Candidates: 11 crystals of space group P-6m2. Target density: 5.743 g/cm³, within 0.300 g/cm³. Method: PBE in VASP 6.6.1, one candidate at a time. Below, each candidate appears with its known mean atomic mass.

```
candidate	mean atomic mass (u)
Rh5Ir	118
Al5Cu	33
ZnSe7	77
Si5N	26
KHfO2	62
LiYP	42
MgSc2C2	28
Al3H	20
HfGa2As2	94
ZrReF	99
AlH4	6
```

For crystals of space group P-6m2, mean atomic mass and density tend to rise together. Earlier results show a higher mean atomic mass mostly paired with a higher density. This steers the choice.

First up: LiYP, with a calculated density of 2.528 g/cm³. The result is too low. Next is ZnSe7, with a higher mean atomic mass (77 u). It gives 5.889 g/cm³. This is the crystal sought. The search ends after two runs.